Question: at which share of Zn replaced by Mg does the band gap of ZnSe (zinc blende) reach 2.56 eV, within 0.07 eV? The answer is obtained from PBE calculations in VASP. Calculations are available only at 0, 25, 50, 75 and 100 %.

An initial calculation at 75 % gives 2.08 eV. Too low, and with a single point the direction is undetermined. A second run at 100 % yields 2.54 eV. This satisfies the tolerance for the target value 2.56 eV, and the search ends after two runs.